At what biaxial strain in the (0001) plane does the mean nearest-neighbour distance of Li2ZrF6 (P-31m) come to 2.0206 Å within 0.0008 Å? I determined this with PBEsol calculations in Quantum ESPRESSO 7.5. The available runs cover -1, -0.5, 0, +0.5 and +1 % and nothing in between.

The first run, at -1 %, gives 2.0066 Å. With the value too low, I used what is known from physics: stretching a crystal usually moves its atoms apart. That pointed me to -0.5 %, and the run gave 2.0120 Å. A straight line through the last two runs reaches the target at about +0.30 %. The nearest setting available is +0.5 %, which gives 2.0201 Å. That is close enough, so no further runs were needed.